For AlGaPN (Cm), the biaxial strain in the (001) plane was sought at which the band gap equals 0.382 eV, within 0.020 eV. The answer was obtained from SCAN calculations in VASP. Before these calculations, the structures were relaxed with r2SCAN. No runs can be made at settings other than -1.6, -0.8, 0, +0.8 and +1.6 %.

The search was started at +0.8 %, where 0.476 eV was obtained. Too high a value was obtained, and one run does not show which way to go. A second run at +1.6 % gave 0.560 eV. From a straight line through the last two runs, the target is expected at about -0.10 %. The closest available setting is 0 %, and it gave 0.387 eV. The target of 0.382 eV is met within the tolerance, so no further runs were needed.